We have been determining, by calculation with PBEsol in GPAW 26.7.0, which share of C replaced by Ge gives SiC (wurtzite) a Young's modulus of 368.84 GPa to within 30.00 GPa. Our runs are restricted to 0, 33.3, 66.7, 83.3 and 100 %, which means any answer must come from among these points.

At 66.7 %, the first calculation returned 187.73 GPa.

The result lay too low. To learn which way to move, we ran a second calculation at 100 %, giving 136.95 GPa.

That step was in the wrong direction, and turning to the other side at 0 % gave 431.35 GPa.

A straight line through the last two runs reaches the target at about 21 %. The nearest available setting is 33.3 %, and the run there gave 276.92 GPa.

The search ended without a setting that meets the tolerance. The target of 368.84 GPa lies between the results for the neighbouring settings 0 % and 33.3 %, but neither comes close enough, and the nearer of the two is 0 % with 431.35 GPa. A straight line between the two results reaches the target at about 13 %.